This study seeks the strain along [0001] under uniaxial stress that brings the Fermi velocity of AlCu (R-3m) to 9.58 ×10⁵ m/s, within 0.02 ×10⁵ m/s, by means of PBE calculations with Elk. The crystal structures entering these calculations had been optimized with PBEsol. In the present work, only the settings -1.2, 0, +1.2 and +2.4 % were accessible to calculation.

The search starts at 0 % and returns 9.49 ×10⁵ m/s. The value lies below the target. To establish the direction of change, a second run at +1.2 % is made, giving 9.39 ×10⁵ m/s. A linear estimate from the last two runs gives about -1.1 %. The nearest setting that can be used is -1.2 %, yielding 9.59 ×10⁵ m/s. The value thus meets the target of 9.58 ×10⁵ m/s within the stated tolerance, and the search ends here after three runs.

The following table summarises all runs in the order in which they were performed.

| strain (%) | mean Fermi velocity (×10⁵ m/s) |
|---|---|
| 0 | 9.49 |
| 1.2 | 9.39 |
| -1.2 | 9.59 |